# Finding the biaxial strain in the (0001) plane that gives MgZnO2 (P3m1) a chosen volume per atom

Suppose we want the volume per atom of MgZnO2 (P3m1) to be 12.36 Å³, within 0.01 Å³. At which biaxial strain in the (0001) plane does this happen? We find out through calculations with PBE, run in VASP. Only -1, -0.5, 0, +0.5 and +1 % are available as settings for the runs, and any answer must be chosen from among them.

We begin with a first run at 0 %, which gives 12.28 Å³.

Because the current value is too low, we need to push it the other way. Here a basic physical fact helps: stretching a crystal usually gives it more volume. Following it, we choose +1 % and obtain 12.40 Å³.

If we draw a straight line through the two most recent results, it meets the target near +0.67 %. We therefore run at +0.5 %, the closest available setting, and get 12.34 Å³.

No setting hits the target 12.36 Å³ within the tolerance. It lies between the results for +0.5 % and +1 %, two neighbouring settings, and +0.5 % is the nearer of them, with 12.34 Å³. A straight line between those two results would meet the target at about +0.67 %.